**Point defects in crystals that contain oxygen: selection by change in volume per atom**

To identify which of 11 point defects in crystals that contain oxygen had a change in volume per atom of 2.27 % within 0.20 %, the candidates were calculated individually with PBEsol in the unnamed code. The following table records the distance to the site's neighbours of the candidates, taken from calculations made earlier.

| candidate | crystal structure | defect | mean distance to neighbours (Å) |
|---|---|---|---|
| LiAlO2 | P4_12_12 | 6.25% Mg | 2.00 |
| Sr2RuO4 | I4/mmm | Bi-doped, cell of 35 atoms | 2.18 |
| Hf2TiO6 | C222 | 25% Ag | 1.94 |
| BiVO4 | I4_1/a | W-doped, cell of 24 atoms | 1.82 |
| Ba3In2O5F2 | I4/mmm | Ti-doped, cell of 24 atoms | 1.94 |
| Y2TaNbO8 | C2 | Br-doped, cell of 24 atoms | 2.60 |
| V2Mn2O7 | C2/m | Zr-doped, cell of 33 atoms | 1.97 |
| SrTiO3 | cubic perovskite | 7.14% Gd | 2.17 |
| Zr3GeO8 | Cmmm | Sb-doped, cell of 48 atoms | 2.08 |
| Ba2LaRuO6 | R-3 | N-doped, cell of 30 atoms | 1.69 |
| TiSnO4 | Cmmm | V-doped, cell of 24 atoms | 1.95 |

The choice of candidates was guided by earlier results for point defects in crystals that contain oxygen, in which the change in volume per atom was mostly larger where the distance to the site's neighbours was larger.

1. The first candidate was Hf2TiO6 with 25% Ag, whose change in volume per atom came out as -10.46 %.
2. The value lay below the target, so the search moved to a larger distance to the site's neighbours. For Bi-doped Sr2RuO4, with 2.18 Å, the calculation gave 5.18 %.
3. A straight line through the last two results put the target at a distance to the site's neighbours of about 2.14 Å. Of the candidates left, SrTiO3 with 7.14% Gd came nearest, at 2.17 Å, and it gave 2.27 %.

This crystal satisfied the requirement of 2.27 %, and the search closed after three runs.